A screen of crystals that contain sulfur for a target transverse speed of sound

This entry searches 16 crystals that contain sulfur for a transverse speed of sound of 2.59 km/s. A deviation of 0.03 km/s is accepted. Each candidate is calculated in turn with PET-MAD-S 1.6+D3(BJ) in UPET 0.3.1. The volume per atom of every candidate is known from earlier calculations. It is listed below.

| candidate | structure | volume per atom (Å³) |
|---|---|---|
| ZrHf3Sn4S16 | P2/m | 23.00 |
| YAgS2 | P3m1 | 22.98 |
| ZnCd3Te2S2 | Cmm2 | 27.84 |
| Zn2Cd4TeS5 | C2 | 24.28 |
| In4SeS3 | Pm | 24.54 |
| Mg2TeS | P3m1 | 27.25 |
| CdHgSeS | P3m1 | 27.05 |
| HfSnS4 | Imma | 22.89 |
| InS | Pnnm | 23.86 |
| Zn3HgSe2S2 | Pmm2 | 22.29 |
| Mg2Cd4TeS5 | P3m1 | 25.58 |
| In2TeS | Pmn2_1 | 27.77 |
| MgCd7Te2Se2S4 | Pm | 27.66 |
| MgZnHgS3 | P3m1 | 22.35 |
| Zn2Cd4Te3S3 | C2 | 27.29 |
| Li2GaInS4 | I-42m | 20.74 |

Among crystals that contain sulfur, a larger volume per atom mostly goes with a lower transverse speed of sound. This rule comes from earlier results. It is used to pick the next candidate. For ZrHf3Sn4S16, the first candidate, the transverse speed of sound is 2.42 km/s. The target is higher. Hence Zn3HgSe2S2 is tried, whose volume per atom is smaller at 22.29 Å³. Its value is 2.00 km/s. The calculation for Zn3HgSe2S2 did not bring the target closer. Clearly the volume per atom does not decide alone. The search continues. A result that is too low calls for a smaller volume per atom. The candidate Li2GaInS4 has 20.74 Å³. It yields 2.60 km/s. This crystal meets the target of 2.59 km/s. The search ends here.